For Al3SbAsP (P3m1), the density depends on the biaxial strain in the (0001) plane. We look for the setting that gives 3.81 g/cm³, within 0.01 g/cm³, using PBEsol in ABINIT. The available settings are limited to -4.5, -3, -1.5 and 0 %. Other settings cannot be computed.

The search begins at 0 %, and this run gives 3.56 g/cm³. Here the result is too low. Since stretching a crystal usually lowers its density, we can tell where to look rather than guess. The next run uses -3 %, and it yields 3.72 g/cm³.

A linear estimate from the last two runs puts the target at about -4.7 %. The closest setting we can use is -4.5 %, and it gives 3.81 g/cm³. At -4.5 % we obtain 3.81 g/cm³, and the target is met. In total the search took three runs.

The following table sums up the runs. They are listed in the same order as they were performed.

```
strain (%)  density (g/cm³)
0                      3.56
-3                     3.72
-4.5                   3.81
```